From a set of 14 crystals of three elements, a crystal with a Young's modulus of 227.1 GPa, within 10.0 GPa, is to be found by successive PET-OMAD-S calculations with UPET.

Earlier calculations provide the volume per atom of every candidate, and these values are collected below.

| candidate | volume per atom (Å³) |
|---|---|
| Hf4CN3 (C2/c) | 11.581 |
| Zn4Te3O (P-43m) | 23.026 |
| TiMo3C4 (C2/m) | 10.071 |
| AlCuAg2 (P4/mmm) | 14.842 |
| ScVO4 (Cmcm) | 12.931 |
| In4AsN3 (P-43m) | 18.249 |
| MoAsP (Cmc2_1) | 15.458 |
| RbKCl2 (P4/mmm) | 32.914 |
| Al4RuMo (Cmmm) | 14.347 |
| Pt4TeS3 (I-42m) | 20.257 |
| Ta3Si5C8 (P-4) | 11.755 |
| Al4CuAu (I422) | 15.851 |
| Zr5Nb2N7 (C2/m) | 11.420 |
| Ca6MgAu (C2/m) | 33.194 |

Among crystals of three elements, a lower Young's modulus has mostly been found together with a larger volume per atom in earlier work. The selection is guided accordingly.

Calculation of the first candidate, Pt4TeS3, gives 57.2 GPa. As the result is too low, TiMo3C4 is calculated next, its volume per atom of 10.071 Å³ being smaller. It yields 391.4 GPa. A straight line through the last two results places the target at a volume per atom of about 15.079 Å³. Of the remaining candidates, AlCuAg2 (14.842 Å³) lies closest and gives 97.5 GPa. Linear estimation based on the last two results indicates a volume per atom of roughly 12.738 Å³. The candidate nearest to this, ScVO4 at 12.931 Å³, results in 117.4 GPa. A smaller volume per atom is sought next because the value is too low, and Zr5Nb2N7, with a volume per atom of 11.420 Å³, gives 326.6 GPa. Taking a straight line through the preceding two results, a volume per atom near 12.139 Å³ is predicted. Among the remaining crystals, Ta3Si5C8 (11.755 Å³) is nearest and yields 220.5 GPa. With this value, the target of 227.1 GPa is reached, and this crystal was taken as the answer after six runs.